Finding the biaxial strain in the (001) plane that gives Si5GeN8 (Pm) its wanted mean nearest-neighbour distance

The task: find the biaxial strain in the (001) plane that gives Si5GeN8 (Pm) a mean nearest-neighbour distance of 1.736 Å, within 0.001 Å. We use SevenNet-0+D3(BJ) in SevenNet. The available runs use -2.4, -1.6, -0.8 and 0 %, and nothing lies in between.

Starting at -1.6 %, we find 1.731 Å. So far the value is too low. We know that stretching a crystal usually moves its atoms apart. This points to -0.8 % as the next setting, and it yields 1.736 Å. That is close enough to the target of 1.736 Å, and the search ends here.